At which biaxial strain in the (0001) plane does the density of Zn2CdS3 (P3m1) come to 4.28 g/cm³, within 0.01 g/cm³? This question is addressed by Stillinger-Weber calculations performed with LAMMPS 22 Jul 2025. The settings considered here are limited to -2.4, -1.2, 0, +1.2 and +2.4 %.

The first calculation, at 0 %, gives 4.40 g/cm³. The result to date is too high. It is established that stretching a crystal usually lowers its density, so the search continues with +2.4 %, for which a value of 4.28 g/cm³ is obtained. Agreement with 4.28 g/cm³ is thus achieved within the tolerance, concluding the search after two runs.